Which of 14 crystals of three elements has a minimum direct gap of 9.0 eV, within 0.2 eV? Candidates are calculated one at a time with GLLB-SC in GPAW 26.7.0. Before the calculations, the structures were relaxed using PBE. Each candidate is listed below with its known mean atomic mass.

```
candidate	mean atomic mass (u)
HfSnO4 (P2_1/c)	60.2
YAl3N4 (Pm)	28.2
Ga2AsP (P-4m2)	61.3
Tl2SnCl6 (Fm-3m)	82.2
Al4AsP3 (Amm2)	34.5
AlIn2P3 (I-4m2)	58.3
ZnCd2S3 (I-4m2)	64.4
PtPbBr6 (R-3m)	110.2
AlAsO4 (I-4)	27.7
Tl3I2Br (P-6m2)	157.8
Rb2TeBr6 (Fm-3m)	86.4
Cd2HgS3 (P6_3mc)	86.9
ZrSi3O8 (P3)	25.3
SiSnC2 (P-4m2)	42.7
```

For crystals of three elements, earlier results indicate that the minimum direct gap is mostly smaller when the mean atomic mass is higher. This rule guided the next choice.

The search begins with YAl3N4, which gives 4.7 eV.

Too low a value calls for a lower mean atomic mass. The next candidate, ZrSi3O8 with 25.3 u, gives 8.9 eV.

Since the result agrees with 9.0 eV, this crystal is the one that was looked for.